LiNbSe3 (R-3c): finding the pressure that gives the wanted density

For LiNbSe3 (R-3c), which pressure gives a density of 5.118 g/cm³? A result within 0.020 g/cm³ counts. We find out with PET-MAD-S 1.6 in UPET. Only a fixed set of settings can be run: 0, 1, 2 and 4 GPa.

We start at 0 GPa. The result is 4.951 g/cm³.

With the value too low, we look to what we know: pressure raises the density. This points to 2 GPa, which gives 5.109 g/cm³.

This is close enough to the target of 5.118 g/cm³, and we stop after two runs.